For LiF (rock salt), the pressure is varied until the band gap reaches 11.2 eV within 0.1 eV. All runs use r2SCAN in VASP. Runs are available only at the following settings: 0, 2.5, 5, 7.5 and 10 GPa.

Starting at 0 GPa, the run returns 10.6 eV. With the first run at an end of the range and its value too low, only one direction is left to explore. The workflow continues with 2.5 GPa: 10.9 eV.

The last two runs define a straight line that meets the target at about 5.0 GPa. The nearest possible setting, 5 GPa, yields 11.2 eV. This value is close enough to the target, and the search stops here.